**A hunt through films with (110) faces that contain bromine for a target electron affinity**

Out of 14 films with (110) faces that contain bromine, which one comes to an electron affinity of 2.3 eV, within 0.2 eV? We check the candidates one after another with PBEsol in GPAW.

We can start from earlier results, which give the following values of mean nearest-neighbour distance for the candidates.

| candidate | crystal structure | film | mean nearest-neighbour distance (Å) |
|---|---|---|---|
| CsBrF(110) | I4/mmm | 6.1 Å | 2.569 |
| Cs2Ga2Br3Cl3(110) | Fmm2 | 15.0 Å | 2.698 |
| RbBr(110) | rock salt | 7.3 Å | 3.368 |
| CsBr(110) | CsCl type | 18.0 Å | 3.648 |
| Rb2CuBr2Cl2(110) | Cmce | 9.8 Å | 2.599 |
| CuBr(110) | zinc blende | 3.9 Å | 2.343 |
| Rb2Ag5Br7(110) | – | 14 Å, Rb at the surface | 2.842 |
| Cs3I2Br(110) | P4/mmm | 9.4 Å | 3.739 |
| Na2Ag5Br7(110) | – | 14 Å, Na at the surface | 2.813 |
| NaBr(110) | rock salt | 4.2 Å | 2.789 |
| Cs5Br2Cl3(110) | – | 14 Å, Br at the surface | 3.523 |
| Na2BrCl(110) | P4/mmm | 5.8 Å | 2.807 |
| AgBr(110) | – | 14 Å, Ag at the surface | 2.778 |
| Cs2PtBr6(110) | Fm-3m | 15.0 Å | 2.744 |

Among films with (110) faces that contain bromine, a larger mean nearest-neighbour distance has mostly gone together with a smaller electron affinity in earlier results. That helps decide which candidate to try.

Cs2Ga2Br3Cl3(110) goes first, and its electron affinity comes out at 4.5 eV. The result is above the target, so we turn to a crystal with a larger mean nearest-neighbour distance, namely RbBr(110) (3.368 Å), which gives 1.7 eV. That is too low, so the next pick has a smaller mean nearest-neighbour distance: Rb2Ag5Br7(110), at 2.842 Å. It gives 1.1 eV. With Rb2Ag5Br7(110), the value moved away from the target rather than toward it. The mean nearest-neighbour distance is a guide, not the whole answer, so we carry on. Since the value falls short, we look for a smaller mean nearest-neighbour distance and choose AgBr(110), with 2.778 Å. Its result is 4.8 eV. The value lies above the target. A crystal with a larger mean nearest-neighbour distance should help, so Na2BrCl(110) (2.807 Å) is next, giving 2.0 eV. That falls short of the target, which points to a smaller mean nearest-neighbour distance. The choice is NaBr(110), with a mean nearest-neighbour distance of 2.789 Å, and it comes out at 2.2 eV. This crystal fits the target of 2.3 eV, and the search ends here.